Searching crystals of four elements for a wanted density

In this part we want to find which of 10 crystals of four elements has a density of 12.958 g/cm³, within 0.200 g/cm³. The density is calculated for one candidate at a time with PBEsol in VASP 6.6.1. For every candidate the mean atomic mass is already known, and we list it here.

```
candidate    structure  mean atomic mass (u)
Zn4TeSeS2         Amm2                    67
BaHfCuO4          I4mm                    63
FeCoNiPt            Pm                    92
Ba2Ti3SnO9      P4/mmm                    45
Co3Pd2MoSi3       Amm2                    63
Al3GaAs2N2        Fmm2                    41
Ti3CrCN3            Pm                    31
Zn3GaNi3Pb        Amm2                    81
Hf2Ni2GeSn       P-4m2                   111
MgTi4FeO8        F-43m                    29
```

To pick candidates, we used a trend from earlier results for crystals of four elements. There, a higher mean atomic mass mostly comes with a higher density.

We started with Ti3CrCN3, which gives 5.599 g/cm³. This is lower than we want, so we went to FeCoNiPt, whose mean atomic mass of 92 u is higher. We get 12.858 g/cm³. So this is the crystal we were looking for.